**A wanted band gap among crystals of two elements**

Which of 11 crystals of two elements has a band gap of 3.4 eV, within 0.2 eV? Candidates are calculated one by one with optB86b-vdW in VASP. These calculations used structures already relaxed with LDA.

Candidates with their known mean atomic mass:

| candidate | structure | mean atomic mass (u) |
|---|---|---|
| Ge3N4 | I-43d | 39.1 |
| CsK4 | C2/m | 57.9 |
| Mg3Cd4 | C2/m | 74.7 |
| SiO2 | P2_13 | 20.0 |
| CdF2 | fluorite | 50.1 |
| SiO2 | P4_12_12 | 20.0 |
| Si7Ge3 | Cm | 41.4 |
| ZrO2 | P2_1/c | 41.1 |
| TiO2 | Fd-3m | 26.6 |
| CoAg | WC type | 83.4 |
| La3Si2 | P4/mbm | 94.6 |

In earlier results on crystals of two elements, mean atomic masses and band gaps mostly move in opposite directions: a higher mean atomic mass, a smaller band gap. That guides the choice.

A first run on SiO2 (P2_13) returns a band gap of 5.7 eV. The last result is above the target, so the search moves to a higher mean atomic mass. CdF2, with 50.1 u, gives 3.2 eV. With this result, the crystal sought is identified.